The lattice parameter a of Au4NF (P-43m) is to be brought to 4.746 Å, within 0.007 Å, by choosing the pressure. r2SCAN calculations in VASP are used. The possible settings are 0, 2.5, 5 and 10 GPa. Values between them were not calculated.

A first calculation at 0 GPa yields 4.826 Å. So far the value was too high. The search moved to 2.5 GPa because pressure usually shortens the lattice parameters. This run gave 4.782 Å.

By a linear estimate, the target lies at about 4.5 GPa. The run is made at 5 GPa, the nearest possible setting. It yields 4.745 Å. The value is within the tolerance of the target, so the search stopped.

A full list of the runs follows. The table keeps the order in which they were made.

```
pressure (GPa),a (Å)
0,4.826
2.5,4.782
5,4.745
```